At which pressure does the mean nearest-neighbour distance of Na3CuI4 (R-3m) reach 3.10 Å, within 0.01 Å? This is determined by calculations with PBE in the unnamed code. The available settings are limited to 0, 0.5, 1, 1.5 and 2 GPa.

Run 1, at 0 GPa: 3.12 Å.

The value so far is too high. Since pressure usually brings the atoms closer together, the next setting was taken on the side this indicates: 1 GPa, which gave 3.08 Å.

By a straight line through the two latest results, the target lies at about 0.50 GPa. The run at 0.5 GPa, nearest to it, gives 3.10 Å.

The value is within the tolerance, and the search was stopped here, after three runs.